Which of 11 crystals of space group Cmmm has a maximum zone-centre phonon frequency without LO shift of 716.7 cm⁻¹, within 20.0 cm⁻¹? To find out, we run SevenNet-0 calculations in SevenNet, one candidate per run. We can write down the volume per atom for each candidate, since earlier calculations already give it:

| candidate | volume per atom (Å³) |
|---|---|
| NbSnO4 | 12.470 |
| La2YAl3O9 | 10.809 |
| GeSn3O8 | 11.848 |
| CdSn2Pb3Te6 | 33.575 |
| TiCO4 | 8.387 |
| TiSiO4 | 9.324 |
| SiSn3O8 | 11.353 |
| Ba3Ti2SnO9 | 13.643 |
| TiGeO4 | 10.253 |
| MgCoF4 | 11.764 |
| Zr3HfN4 | 12.153 |

We can lean on earlier results here. For crystals of space group Cmmm, a larger volume per atom mostly comes with a lower maximum zone-centre phonon frequency without LO shift.

1. The search opens with NbSnO4, with a maximum zone-centre phonon frequency without LO shift of 653.0 cm⁻¹.
2. This undershoots. The search turns to TiGeO4, whose volume per atom is smaller at 10.253 Å³. The result is 744.6 cm⁻¹.
3. A straight line through the last two results puts the target at a volume per atom of about 10.928 Å³. Of the candidates left, La2YAl3O9 is nearest, at 10.809 Å³, and gives 760.2 cm⁻¹.
4. Here the rule of thumb fails, since La2YAl3O9 ends up further from the target, so something besides the volume per atom plays a part. Since the result is too high, the next candidate has a larger volume per atom. This is GeSn3O8, at 11.848 Å³, and it gives 727.8 cm⁻¹.

That matches 716.7 cm⁻¹, so the search ends here after four runs.